# Locating the strain along [100] under uniaxial stress that gives ZrSiS (P4/nmm) a chosen mean nearest-neighbour distance

Calculations with PBE, run in Quantum ESPRESSO 7.5, are used to find the strain along [100] under uniaxial stress at which ZrSiS (P4/nmm) has a mean nearest-neighbour distance of 2.6271 Å to within 0.0010 Å. Calculations are restricted to -0.8, 0, +0.8 and +1.6 %, with no values in between.

At 0 %, the first result is 2.6141 Å. So far the value is too low. It is known that stretching a crystal usually moves its atoms apart. Accordingly, +0.8 % is tried next and gives 2.6206 Å. From the last two runs, a linear estimate places the target at roughly +1.60 %. The run at +1.6 %, the nearest setting, yields 2.6274 Å. That meets the target of 2.6271 Å within the tolerance, and the search stops after three runs.